The question is which of 13 crystals of space group R-3m has an entropy at 298 K of 6 J/(K·mol of atoms), within 1 J/(K·mol of atoms). I calculated the entropy at 298 K one candidate at a time with PBEsol in VASP 6.6.1.

From earlier calculations I already had the volume per atom of each candidate:

```
candidate,volume per atom (Å³)
NaTlO2,13.488
ScGaN2,10.303
GaAlN2,8.851
Nb2VB6,8.689
Lu2ZrB6,10.600
B,7.159
Ni3O2,10.794
Ca2N,23.246
Zr2CN,12.299
ZnGeN2,9.508
KBiS2,26.599
ZrHfN2,11.571
LiYTe2,27.488
```

In earlier results for crystals of space group R-3m, the ones with a larger volume per atom mostly had a higher entropy at 298 K, which is what I used here.

1. First I calculated NaTlO2 and got 27 J/(K·mol of atoms).
2. With the value too high, the next candidate is Nb2VB6, with a smaller volume per atom (8.689 Å³). It yields 13 J/(K·mol of atoms).
3. This is too high, so a crystal with a smaller volume per atom is next: B, with 7.159 Å³. It gives 5 J/(K·mol of atoms).

This crystal is the one I was searching for.